# Selecting from films with (001) faces by electron affinity

Which of 12 films with (001) faces has an electron affinity of 4.1 eV, within 0.1 eV? We calculate the electron affinity candidate by candidate with PBE in Quantum ESPRESSO 7.5. The following table gives the band gap of the candidates, as obtained in earlier calculations.

```
candidate,crystal structure,film,band gap (eV)
NbAlO4(001),C2/m,18.7 Å,3.2
MgF2(001),rutile,6.2 Å,6.2
CaMoO4(001),I4_1/a,11.6 Å,3.3
Y2ZrCdO6(001),P2_1/c,11.5 Å,2.1
SrTe2(001),Pa-3,4.0 Å,1.4
NaBr(001),rock salt,15.1 Å,4.1
CaWO4(001),I4_1/a,5.8 Å,4.3
ZrHfO4(001),P2_1,15.8 Å,2.9
NiWO4(001),P2/c,7.4 Å,0.5
Hf2S3O(001),P2_1,19.7 Å,1.4
Ge(001),diamond,"17.3 Å, H-capped",0.4
Al2Ga2SiO8(001),C2/m,22.5 Å,1.7
```

Among films with (001) faces, a larger band gap has mostly gone together with a smaller electron affinity in earlier results, and the search makes use of this.

The first candidate is NbAlO4(001), and its electron affinity comes out as 3.6 eV. To raise the result, we pick ZrHfO4(001), whose band gap is smaller at 2.9 eV. The calculation gives 1.6 eV. With ZrHfO4(001) we move away from the target despite its band gap. We keep searching. To raise the result, we pick Ge(001), whose band gap is smaller at 0.4 eV. The calculation gives 4.1 eV. With its value inside the tolerance around the target of 4.1 eV, this crystal completes the search after three runs.